Objective: find the share of Si replaced by Hf at which the lattice parameter a of TiSi3O8 (Immm) reaches 5.884 Å, within 0.040 Å. Method: SevenNet-l3i5 calculations in SevenNet. Only the settings 0, 33.3, 66.7 and 100 % can be run.

A first calculation at 0 % returns 5.549 Å. First run at an extreme setting: value too low. Remaining settings are all on one side. Next run: 33.3 %, result 5.891 Å. This satisfies the tolerance, so no further runs are needed. Total: two runs. Interpolating between the runs places the exact value of 5.884 Å near 32.6 %.